Question: what share of Os replaced by Fe gives In3Os (P4_2/mnm) a band gap of 0.317 eV, within 0.009 eV? The runs below use WC as implemented in FLEUR. All calculations start from structures relaxed with r2SCAN. I can run calculations only at the following settings: 0, 25, 50 and 100 %.

The first run, at 0 %, gives 0.430 eV. My first run used the setting at one end of the range, and its result came out too high. That leaves only settings on one side, so I ran 25 % next, which gives 0.315 eV. That is within the tolerance, so the search ends here.